### Search over pressure for a chosen mean nearest-neighbour distance of CrFeB8 (C2/m)

Target: a mean nearest-neighbour distance of 1.778 Å for CrFeB8 (C2/m), within 0.001 Å. Calculations with PBE in VASP search over pressure. Available settings for runs: 0, 2, 4 and 8 GPa, and none in between.

Starting at 0 GPa gives 1.782 Å. Because pressure usually brings the atoms closer together, a value that is too high points to 2 GPa. That setting gives 1.779 Å. This is within tolerance of the target, 1.778 Å, and the search ends after two runs.